Finding a crystal with a target mean nearest-neighbour distance among crystals of the CsCl type

Among 11 crystals of the CsCl type, we want one with a mean nearest-neighbour distance of 2.545 Å, give or take 0.040 Å. The calculations use r2SCAN+SOC in the unnamed code and treat one candidate per run.

The table below lists the mean atomic mass of each candidate, which is already known.

| candidate | mean atomic mass (u) |
|---|---|
| AlCo | 43 |
| RbBr | 83 |
| RuSi | 65 |
| LaIn | 127 |
| TaRu | 141 |
| BaZn | 101 |
| LaZn | 102 |
| AlIr | 110 |
| TaV | 116 |
| VRu | 76 |
| AlCu | 45 |

Among crystals of the CsCl type, a higher mean atomic mass has mostly gone with a larger mean nearest-neighbour distance in earlier results, and the search uses this to choose the next candidate. Our first calculation, for BaZn, gives a mean nearest-neighbour distance of 3.533 Å. Too high, so we choose a lower mean atomic mass. The next candidate is AlCo (43 u), which gives 2.445 Å. A straight line through the last two results puts the target at a mean atomic mass of about 48 u. Of the candidates left, AlCu comes nearest (45 u), and it gives 2.560 Å. This is the crystal the search was looking for.